For Ta2WMoS8 (P3m1), I want to know at which biaxial strain in the (0001) plane the density equals 6.936 g/cm³ to within 0.009 g/cm³. I run VASP 6.6.1 with PBE+D3(BJ) at a series of settings to find out. For this question I am limited to the settings -1.5, -1, -0.5 and 0 %, and I cannot place runs between them.

At 0 % I get 6.874 g/cm³. The value so far was too low. Since stretching a crystal usually lowers its density, I moved to -1 %, on the side this points to, and obtained 6.997 g/cm³. Drawing a straight line through the last two results, I estimate the target at roughly -0.50 %. I ran the closest available setting, -0.5 %, and got 6.936 g/cm³. This is within the tolerance, so I stopped the search after three runs.